We want to find the biaxial strain in the (0001) plane at which the density of GaIn2Sb3 (P3m1) reaches 5.229 g/cm³, within 0.010 g/cm³. To answer this, we run calculations with MACE-MPA-0 in MACE. We can only run the calculations at 0, +1, +2 and +3 %.

The first run, at 0 %, gives 5.408 g/cm³. The current value is too high, and stretching a crystal usually lowers its density. The next setting is therefore +1 %. It returns 5.333 g/cm³. Drawing a straight line through the last two results, we place the target at about +2.4 %. At +2 %, the nearest setting we can use, the result is 5.259 g/cm³. The last change helps but falls short, so the next run goes further, to +3 %. It yields 5.187 g/cm³. The target of 5.229 g/cm³ lies between the results for +2 % and +3 %, two neighbouring settings, but neither result falls within the tolerance. The closest is +2 %, with 5.259 g/cm³. A straight line between the two results reaches the target at about +2.4 %.

Here are all the runs described above, listed from first to last:

\begin{tabular}{lr}
\hline
strain (\%) & density (g/cm³) \\
\hline
0 & 5.408 \\
1 & 5.333 \\
2 & 5.259 \\
3 & 5.187 \\
\hline
\end{tabular}